## Setting the biaxial strain in the (100) plane to reach a chosen strain normal to the plane in Ba2Ca2Cu3HgO8 (P4/mmm)

This section looks at the strain normal to the plane of Ba2Ca2Cu3HgO8 (P4/mmm). We look for the biaxial strain in the (100) plane where it equals 1.2 %, within 0.1 %. All runs use CHGNet 0.3.0 in the chgnet package. Only the following settings are possible for the runs: -1.5, -0.75, +0.75 and +1.5 %.

We begin with a run at +0.75 %. It gives -0.5 %.

The value so far is too low. We know that a crystal that is stretched in a plane usually gets thinner across it. So the next run used -1.5 %. It gave 1.2 %. This result is within the tolerance. The search took two runs in total.